For Ru (hcp), the mean nearest-neighbour distance is to be brought to 2.5992 Å, within 0.0020 Å, by choosing the shear strain between [0001] and [11-20]. Calculations with PBEsol in VASP at different settings settle the question. Calculations are available only at 0, +1.5, +3 and +4.5 %, so the answer has to be chosen from among these settings.

The first run, at 0 %, gives 2.6297 Å.

We started at one end of the available settings, and the value there is too high. Only the settings on the opposite side can help, so the next run uses +3 % and yields 2.5980 Å.

Since this lies within the tolerance of the target value, we stop here, having made two runs in total.